The question is at which strain along [001] under uniaxial stress the band gap of ZnSnO3 (C2/m) reaches 0.745 eV, within 0.004 eV, and PBE calculations in Quantum ESPRESSO are used to find it. Only 0, +1.5, +3 and +4.5 % are available as settings for the runs.

The search begins at 0 %, which gives 0.661 eV. The first run used the setting at the very end of the range, and its result was too low, so the search continued with the settings on the only side left, beginning with +1.5 %. It gave 0.695 eV. The last step went the right way but not far enough, so the next run is further on at +4.5 %, giving 0.744 eV. That meets the target within the tolerance, so we can stop here.

For reference, here are all the runs described above, in the order I made them:

\begin{tabular}{lr}
\hline
strain (\%) & band gap (eV) \\
\hline
0 & 0.661 \\
1.5 & 0.695 \\
4.5 & 0.744 \\
\hline
\end{tabular}